## Finding the biaxial strain in the (11-20) plane that gives Se (P3_221) the wanted strain normal to the plane

At which biaxial strain in the (11-20) plane does the strain normal to the plane of Se (P3_221) come to -1.0 %, within 0.2 %? Calculations with PBE+D3(BJ) in GPAW answer this. You may choose from -2, -1, +1 and +2 %, and no other settings are possible.

At -1 %, the first run gives 1.0 %. So far the result is too high, and it is known that a crystal that is stretched in a plane usually gets thinner across it. The search therefore continues with +2 % and obtains -1.8 %. From a linear estimate based on the last two runs, the target lies near +1.1 %. The closest setting we can use is +1 %, giving -1.0 %. Since this is within the tolerance, no further runs are needed. In total the search took three runs.